# Finding the pressure that gives InAlSb2 (R3m) a chosen mean nearest-neighbour distance

PBE calculations in CP2K 2026.2 are used to find the pressure at which the mean nearest-neighbour distance of InAlSb2 (R3m) equals 2.7089 Å to within 0.0020 Å. Runs are available at 0, 0.5, 1, 1.5 and 2 GPa and at no other settings.

A first calculation at 0 GPa returns 2.7456 Å. The value obtained so far is too high. Since pressure usually brings the atoms closer together, the next run uses 0.5 GPa, which gives 2.7354 Å. A straight line through the last two runs reaches the target at about 1.80 GPa. The nearest available setting is 2 GPa, which gives 2.7078 Å. The result is close enough to the target of 2.7089 Å, and no further runs are needed.